At which pressure does the lattice parameter c of ZnPtO3 (Cmcm) come to 7.190 Å, within 0.004 Å? I answered this with SevenNet-l3i5 calculations in SevenNet. The settings are limited to 0, 2, 4 and 6 GPa, so any run has to use one of them.

I started at 0 GPa, which gave 7.218 Å. The value so far is too high. Since pressure usually shortens the lattice parameters, I moved to 4 GPa, which gave 7.166 Å. A linear estimate from the last two runs points to about 2.2 GPa. I used 2 GPa, the closest available setting, and it gave 7.191 Å. Since this lies within the tolerance, no further runs were needed. The search took three runs in total.